### A crystal with a target band gap among crystals that contain germanium

I looked for a crystal among 12 crystals that contain germanium with a band gap of 0.494 eV within 0.060 eV, calculating one candidate at a time with LDA in CP2K. Before these calculations, the structures were relaxed with PBE, a different method.

The mean atomic mass of each candidate is already known and is listed below.

| candidate | structure | mean atomic mass (u) |
|---|---|---|
| Ga3Ge | Cu3Au type | 70.45 |
| ZrTiGe2 | P-6m2 | 71.09 |
| Si6GeC5 | P31m | 25.10 |
| Co2Ge | Pnma | 63.50 |
| Si3Ge2SnC2 | Cm | 46.53 |
| LaMnCrGe2 | I-4m2 | 78.22 |
| Ge5Te4S | Cm | 90.56 |
| Sc2GeTe3Se | Imm2 | 89.19 |
| GeSnO4 | P2_1/c | 42.56 |
| Si3Ge4Sn | I2_12_12_1 | 61.69 |
| SiGeSn2O8 | Immm | 38.84 |
| Zn2SiGeN4 | Pc | 35.94 |

For crystals that contain germanium, earlier results show a smaller band gap mostly in those with a higher mean atomic mass. The search follows this.

First candidate: LaMnCrGe2, giving 0.000 eV. Too low. I moved to a lower mean atomic mass with Co2Ge (63.50 u), which gives 0.000 eV. Below the target. Si3Ge2SnC2 has a lower mean atomic mass, 46.53 u, and gives 0.000 eV. The value is too low, so a lower mean atomic mass is needed. Zn2SiGeN4, at 35.94 u, gives 2.618 eV. The last two results give a linear estimate of about 44.53 u for the mean atomic mass. Among the remaining candidates, GeSnO4 is nearest at 42.56 u. It gives 0.478 eV. This is the crystal I was looking for, so the search ends here.